Runs with PET-OMat-S in UPET were used to locate the strain along [110] under uniaxial stress at which the volume per atom of Mg3ZnO4 (Pm-3m) equals 9.808 Å³ to within 0.006 Å³. The set of possible settings is fixed: -0.5, 0, +0.5 and +1 %.

The first run, at 0 %, gives 9.790 Å³.

So far the value is too low. The next setting follows from the fact that stretching a crystal usually gives it more volume, which points to +0.5 %. Its result is 9.818 Å³. There is no setting between 0 % and +0.5 %, and the target of 9.808 Å³ sits between their results without either being within the tolerance. The closest is +0.5 %, giving 9.818 Å³. A linear estimate for the target is about +0.32 %.